Objective: identify which of 15 crystals of space group Fm-3m that contain fluorine has a maximum zone-centre phonon frequency without LO shift of 564.53 cm⁻¹, within 8.00 cm⁻¹. The maximum zone-centre phonon frequency without LO shift is calculated with PBEsol in Quantum ESPRESSO, one candidate at a time.

For each candidate, mean nearest-neighbour distance is already available from earlier calculations:

| candidate | mean nearest-neighbour distance (Å) |
|---|---|
| K2PdF6 | 2.144 |
| Rb2NaRhF6 | 2.215 |
| LiSbF6 | 1.922 |
| NaAsF6 | 1.836 |
| Na2PdF6 | 2.106 |
| Cs2NiF6 | 2.094 |
| Rb2GeF6 | 2.088 |
| NaTl2RhF6 | 2.212 |
| Tl2SiF6 | 1.993 |
| Na2LiScF6 | 2.131 |
| Cs2RbInF6 | 2.386 |
| K2NaRhF6 | 2.194 |
| NaNF6 | 1.654 |
| Cs2NaInF6 | 2.324 |
| K2NaAlF6 | 2.075 |

Earlier results for crystals of space group Fm-3m that contain fluorine show that a larger mean nearest-neighbour distance mostly goes with a lower maximum zone-centre phonon frequency without LO shift. This guides the choice among crystals of space group Fm-3m that contain fluorine. The first candidate is K2NaAlF6, with a maximum zone-centre phonon frequency without LO shift of 582.73 cm⁻¹. The result is above the target, so the next candidate has a larger mean nearest-neighbour distance: Na2LiScF6, at 2.131 Å. It gives 560.64 cm⁻¹. This crystal satisfies the requirement, so no further candidates are checked. Total: two runs.